## Locating the strain along [100] under uniaxial stress at which TaGe2 (I4/mmm) attains a given density

Calculations with rev-vdW-DF2 in CP2K are used to locate the strain along [100] under uniaxial stress at which the density of TaGe2 (I4/mmm) reaches 10.74 g/cm³ to within 0.01 g/cm³. Runs are limited to 0, +1, +2 and +3 %, and no intermediate settings are available.

Starting at 0 %, we obtain 10.84 g/cm³. So far the value is too high. It is known that stretching a crystal usually lowers its density. The search therefore moves to +1 %, which gives 10.79 g/cm³. A linear estimate from the last two results places the target near +2.0 %. We therefore run at +2 %, the closest available setting, and obtain 10.74 g/cm³. This agrees with the target of 10.74 g/cm³ within the tolerance, and the search ends after three runs.